The task is to find the strain along [001] under uniaxial stress at which GaAlN2 (P4/mmm) has a maximum zone-centre phonon frequency without LO shift of 719 cm⁻¹, allowing a deviation of 3 cm⁻¹. To do so, we perform calculations with r2SCAN in VASP. Only the settings -3, -2, -1 and 0 % are available for the calculations.

The first run, at 0 %, gives 675 cm⁻¹.

With the first run at an end of the range and its result too low, the remaining candidates lie on one side. −2 % is run next and gives 719 cm⁻¹.

This lies within the tolerance, and we stop the search at this point.